For Cd3Se2S (P-3m1), the mean nearest-neighbour distance depends on the thickness of a film with (10-10) faces. We look for the setting that gives 2.574 Å, within 0.002 Å, using MACE-MPA-0 in MACE. Runs can only be made at 3.4, 6.8, 10.2 and 13.6 Å.

The search begins at 3.4 Å, and this run gives 2.564 Å. The opening run, at one extreme of the settings, fell short of the target. Because of this, only settings on one side are left. We try 10.2 Å next and obtain 2.595 Å.

The target lies between the results at 3.4 Å and at 10.2 Å. So the next run is at 6.8 Å, between the two. It gives 2.574 Å. That is close enough to 2.574 Å, and we can stop here.

The runs described so far are gathered below. Each row is one run, listed in the order in which it was made.

\begin{tabular}{lr}
\hline
thickness (Å) & mean nearest-neighbour distance (Å) \\
\hline
3.4 & 2.564 \\
10.2 & 2.595 \\
6.8 & 2.574 \\
\hline
\end{tabular}